The task is to find the biaxial strain in the (111) plane at which BP (zinc blende) has a density of 2.969 g/cm³, to within 0.010 g/cm³, using calculations with GFN1-xTB in tblite. The calculations in this exercise can only be run at the following settings: -4.5, -3, -1.5 and 0 %.

The first calculation, at -4.5 %, yields 3.129 g/cm³. Since the value is too high and stretching a crystal usually lowers its density, there is no need to test settings on the other side. The next run, at -3 %, produces 3.050 g/cm³. If we draw a straight line through the two most recent results, it meets the target near -1.5 %. We therefore run at -1.5 %, the closest setting we can use, and get 2.973 g/cm³. Since the value now falls within the tolerance, no further runs are needed, and the search finishes after three runs.